## A target mean nearest-neighbour distance among crystals that contain copper

Which of 12 crystals that contain copper has a mean nearest-neighbour distance of 2.0231 Å, within 0.0200 Å? We calculate the mean nearest-neighbour distance for one candidate at a time with r2SCAN in VASP. The mean atomic mass needs no new calculation. Its values for all candidates are:

```
candidate         structure  mean atomic mass (u)
Mg2AlCuSe4            I-42m                  56.9
CuAu3Sn4               C2/m                 141.2
Sr2CuWO6              Fm-3m                  51.9
Na2CuF4              P2_1/c                  26.5
CuRh2O4              spinel                  47.6
Nb2Cu3               I4/mmm                  75.3
Sr2CuWO6               I4/m                  51.9
AlCu2Au             Heusler                  87.8
Ga6Cu2As3PTe4          Fmm2                  82.0
AlCuIr         half-Heusler                  94.2
SrCu4CS               P-6m2                  55.1
Cu2GeO4               I-42m                  37.7
```

Earlier results for crystals that contain copper show that those with a higher mean atomic mass mostly have a larger mean nearest-neighbour distance. This guides the choice of the next candidate.

The search begins with Cu2GeO4, which gives 1.8235 Å. This is too low, so the next candidate has a higher mean atomic mass: SrCu4CS, with 55.1 u. It gives 2.0948 Å. The result exceeds the target. We pick a crystal with a lower mean atomic mass, CuRh2O4 at 47.6 u, and obtain 2.0164 Å. With this result the target of 2.0231 Å is met, and the search among the crystals is complete.